The target is a volume per atom of 21.71 Å³ ± 0.10 Å³ for NbWTeSe3 (P3m1). The biaxial strain in the (0001) plane is varied and each setting is evaluated with r2SCAN+rVV10 in the unnamed code. Calculations are available only at the following settings: -3, -1.5, 0, +1.5 and +3 %.

The search starts at 0 %, giving 22.67 Å³. The current value is too high. Since stretching a crystal usually gives it more volume, the next run uses -3 % and gives 21.65 Å³. With this result inside the tolerance, the search concludes after two runs.